### A step-by-step search among crystals that contain selenium for a target minimum direct gap

Our task is to find a crystal. It should have a minimum direct gap of 2.395 eV, within 0.100 eV. The candidates are 15 crystals that contain selenium, and we calculate them one by one with SCAN in VASP. Keep in mind how the structures were prepared. They were relaxed earlier with r2SCAN.

Each candidate has a known mean atomic mass. The following table lists them.

```
candidate,structure,mean atomic mass (u)
Ta3VSe10,Amm2,99
SiGeSnSe6,Cc,77
Rb2SeBr6,Fm-3m,81
Cd3Se2S,Cm,88
MgSe,rock salt,52
LiInSe2,I4/mcm,70
Cd5TeSeS3,Imm2,86
RbNaSe,half-Heusler,62
NaHSeO4,P2_1/c,24
Al4CdAs4Se,R3m,60
GePb3Se4,P4/mmm,126
GaInTeSe,Ima2,98
Mg4BeSe5,I-4,50
AlGaAg2Se4,I-4,79
Sn2Pb3Se4S,Cm,121
```

The mean atomic mass is a good guide here. For crystals that contain selenium, earlier results show that a higher mean atomic mass mostly means a smaller minimum direct gap. We choose candidates with this in mind.

Let us begin with Cd5TeSeS3. Its minimum direct gap is 0.817 eV.

This falls short of the target. Next we look for a lower mean atomic mass. We take MgSe, whose mean atomic mass is 52 u. It yields 3.409 eV.

A straight line through the last two results puts the target at a mean atomic mass of about 65 u. Of the remaining candidates, RbNaSe comes nearest (62 u), and it gives 2.343 eV.

That is a match. The crystal meets the target of 2.395 eV, and the search ends after three runs.